The target is a lattice parameter b of 6.89 Å ± 0.01 Å for SnTeSe (single layer). The share of Se replaced by S is varied, and each setting is evaluated with MACE-MPA-0 in MACE. Of all conceivable settings, runs are possible only at 0, 25, 50, 75 and 100 %.

The search was started at 0 %, where a value of 6.97 Å was obtained. A value that was too high was obtained with the first run, which used an extreme setting. Settings on one side only are left to be tried. 25 % was run next and yielded 6.93 Å. A linear estimate from the last two results places the target near 50 %. The closest available setting is 50 %, which gave 6.89 Å. This lies within the tolerance, and the search was completed.